### Solution: tuning the minimum direct gap of CaMgC2O6 (R-3) through the biaxial strain in the (0001) plane

Problem: at which biaxial strain in the (0001) plane does the minimum direct gap of CaMgC2O6 (R-3) reach 6.14 eV, within 0.01 eV? I answer this with r2SCAN+rVV10 calculations in VASP. For the calculations, I am limited to -3.6, -2.4, -1.2 and 0 %.

My first calculation is at -3.6 %, and the result is 6.06 eV. Starting from the extreme setting gave a value that is too low, so I move inward to -1.2 %. The result is 6.14 eV. The result lies within the tolerance, and I end the search.